# Volume per atom of SiO2 (C2) as a function of biaxial strain in the (001) plane

Which biaxial strain in the (001) plane brings the volume per atom of SiO2 (C2) to 16.16 Å³? We accept results within 0.06 Å³. Each run is done with VASP at the PBEsol level. The list of possible settings is fixed: -4.5, -3, -1.5 and 0 %. Runs at other settings are not possible.

Starting point: 0 %. This gives 17.26 Å³. The last result is too high. The relevant physics is that stretching a crystal usually gives it more volume. -3 % lies on the side this suggests. Its result is 16.62 Å³.

A straight line through the last two points hits the target near -5.2 %. Running at -4.5 %, the closest setting, gives 16.14 Å³. This matches 16.16 Å³ within the tolerance. No further runs are needed.